The task: find one of 10 point defects in crystals that contain barium whose maximum gap near the Fermi level is 4.042 eV, within 0.100 eV. We calculate candidates one by one with r2SCAN in GPAW 26.7.0.

The table below shows the change in volume per atom for each candidate, taken from earlier calculations.

```
candidate   crystal structure                      defect  change in volume (%)
BaH2                     Pnma  Sc-doped, cell of 24 atoms                −7.569
BaTe2                  I4/mcm                    12.5% Cs                 1.939
BaAl2O4                P6_322   S-doped, cell of 42 atoms                 4.264
BaSrZr2O6                Imm2                     8.33% F                 0.971
Ba2LaNbO6                C2/m                    16.7% Cl                11.286
BaCdSbF                P4/nmm                      25% Si                −2.483
Ba2ZrSnO6              P4/mmm                     16.7% N                 1.920
Ba3SeS2                 P-6m2                    16.7% La                −4.421
BaS                 rock salt                      25% La                −7.279
Ba3HfTi2O9               Pmm2  Cl-doped, cell of 30 atoms                 6.314
```

Earlier results for point defects in crystals that contain barium show that those with a larger change in volume per atom mostly have a larger maximum gap near the Fermi level. We use this to guide the choice.

The first candidate is Sc-doped BaH2. Its maximum gap near the Fermi level comes out as 2.320 eV. We need a higher value, so we move to a larger change in volume per atom. BaSrZr2O6 with 8.33% F has 0.971 % and gives 4.108 eV. So this crystal is the one we want. The search ends.